# Determination of the biaxial strain in the (11-20) plane at which MgGaAu2 (P6_3/mmc) reaches a specified volume per atom

At which biaxial strain in the (11-20) plane does the volume per atom of MgGaAu2 (P6_3/mmc) come to 18.053 Å³, to within 0.010 Å³? Calculations with r2SCAN in VASP are used to answer this. Calculations are available only at the following settings: 0, +0.5, +1 and +1.5 %.

At +1.5 %, the initial calculation yields 18.328 Å³. So far the result is too high. It is known that stretching a crystal usually gives it more volume. The search therefore moves to +1 %, which yields 18.234 Å³. A straight line through the last two runs reaches the target at about +0.04 %. The nearest available setting is 0 %, which gives 18.053 Å³. With 18.053 Å³ at 0 %, the target is reached. The search required three runs.